From a set of 12 films with (11-20) faces, a crystal with an ionisation energy of 4.7 eV, within 0.1 eV, is to be found by successive LDA calculations with CP2K. Prior to these calculations, all structures were relaxed with r2SCAN. The band gap of each candidate, as known from earlier calculations, is listed in the following table.

<table>
<tr><th>candidate</th><th>crystal structure</th><th>film</th><th>band gap (eV)</th></tr>
<tr><td>La2ZnNiO6(11-20)</td><td>R-3</td><td>8.2 Å</td><td>0.4</td></tr>
<tr><td>AlBN2(11-20)</td><td>P3m1</td><td>4.3 Å</td><td>1.8</td></tr>
<tr><td>ZnS(11-20)</td><td>R3m</td><td>7.6 Å</td><td>2.5</td></tr>
<tr><td>CdHClO(11-20)</td><td>P6_3mc</td><td>3.7 Å</td><td>3.4</td></tr>
<tr><td>Zn2CdSe3(11-20)</td><td>P3m1</td><td>8.2 Å</td><td>1.6</td></tr>
<tr><td>MgCdSe2(11-20)</td><td>R-3m</td><td>3.9 Å</td><td>1.2</td></tr>
<tr><td>AlGa2As3(11-20)</td><td>P3m1</td><td>4.0 Å</td><td>1.7</td></tr>
<tr><td>Cd5Te4S(11-20)</td><td>R3m</td><td>9.0 Å</td><td>1.3</td></tr>
<tr><td>CaZrNi2Sb2(11-20)</td><td>R3m</td><td>4.3 Å</td><td>0.4</td></tr>
<tr><td>NaSbO3(11-20)</td><td>R-3</td><td>10.7 Å</td><td>2.0</td></tr>
<tr><td>ScGaCu2O4(11-20)</td><td>P-3m1</td><td>7.7 Å</td><td>0.9</td></tr>
<tr><td>Al2O3(11-20)</td><td>R3m</td><td>6.0 Å</td><td>4.0</td></tr>
</table>

For films with (11-20) faces, it is known from earlier results that the ionisation energy is mostly higher where the band gap is larger. This relation is applied when candidates are chosen. A value of 5.4 eV is obtained for AlGa2As3(11-20), the first candidate. The result lies above the target, and the next candidate is therefore ScGaCu2O4(11-20), whose band gap is smaller at 0.9 eV. A value of 4.7 eV is obtained. The target of 4.7 eV is met by ScGaCu2O4(11-20), for which 4.7 eV is obtained after two runs.